### Locating the biaxial strain in the (001) plane at which Si3Ge2SnC2 (Pmm2) reaches a target density

Si3Ge2SnC2 (Pmm2): the biaxial strain in the (001) plane is sought at which the density equals 4.615 g/cm³ within 0.004 g/cm³. Runs use PBEsol in GPAW. The available settings are limited to 0, +0.8, +1.6 and +2.4 %.

First run, at 0 %: 4.701 g/cm³. Stretching a crystal usually lowers its density. With the value too high, the next run uses +1.6 % and gives 4.640 g/cm³.

A straight line through the last two runs reaches the target at about +2.26 %. The nearest available setting, +2.4 %, gives 4.613 g/cm³. This is within tolerance. The search ends.